# Minimum direct gap of AlGaIn6N8 (P3m1) as a function of strain along [0001] under uniaxial stress

The strain along [0001] under uniaxial stress is sought at which the minimum direct gap of AlGaIn6N8 (P3m1) comes to 1.376 eV, within 0.005 eV. The minimum direct gap is calculated with HSE06@PBE in GPAW. Before these calculations, the structures had been relaxed with PBEsol. Runs can be made only at -4.5, -3, -1.5 and 0 %.

Starting at 0 %: 1.304 eV. The starting setting was at one end of the range, and it fell short. Hence only settings on the opposite side are left, and −3 % is tried next, giving 1.403 eV. A straight line through the last two runs reaches the target at about −2.2 %. The nearest available setting is −1.5 %, which gives 1.377 eV. This is within the tolerance, and the search ends.

Table of runs, in the order performed:

```
strain (%)  minimum direct gap (eV)
0                             1.304
−3                            1.403
−1.5                          1.377
```